For AuPd (R-3m), the biaxial strain in the (10-10) plane is sought at which the mean nearest-neighbour distance comes to 2.8052 Å (within 0.0020 Å). Calculations with PBEsol in VASP were used for this. Calculations can be carried out at 0, +1.2, +2.4 and +3.6 % only.

At +1.2 %, a value of 2.7980 Å is obtained. As the result is too low and the direction is not yet clear from one point, +2.4 % was tried as well. This gives 2.7795 Å. The last step went the wrong way, so 0 %, on the other side, is tried next. It gives 2.8058 Å. This falls within the tolerance, so the search is complete after three runs. An interpolation between the calculated points places exactly 2.8052 Å at roughly +0.09 %.